The aim was to find which of 12 crystals that contain cadmium had a minimum direct gap of 3.683 eV, within 0.200 eV. The minimum direct gap was calculated for one candidate at a time with HSE06 in VASP. All crystal structures came from an earlier relaxation with PBEsol.

Each candidate's mean atomic mass was known beforehand, as listed here.

```
candidate                  mean atomic mass (u)
MgIn4CdO8 (F-43m)                            52
ZnCd3SeS3 (P3m1)                             72
Cd2PbTe3 (P3m1)                             136
CdSiN2 (R3m)                                 42
CsCdF3 (cubic perovskite)                    60
Al2CdS4 (spinel)                             42
CdCu4HgSi2Se8 (Pm)                           78
MgCdS2 (P4/mmm)                              50
TiCdAs2 (R3m)                                78
CdHg2Te3 (Cm)                               149
CdP2O6 (P-31m)                               30
Zn2CdS3 (Imm2)                               57
```

Candidates were chosen using a trend seen in earlier results for crystals that contain cadmium, where a higher mean atomic mass mostly came with a smaller minimum direct gap.

1. The first calculation, for CdP2O6, gave a minimum direct gap of 6.665 eV.
2. To bring the value down, a higher mean atomic mass was needed. TiCdAs2, with a mean atomic mass of 78 u, came next and gave 1.347 eV.
3. A straight line through the last two results put the target at a mean atomic mass of about 57 u. Of the crystals left, Zn2CdS3 came nearest (57 u), and it gave 2.876 eV.
4. The value fell short of the target, so the search moved to a lower mean atomic mass, taking Al2CdS4 (42 u). It gave 3.545 eV.

This crystal satisfied the target within the tolerance, and no further candidates were checked.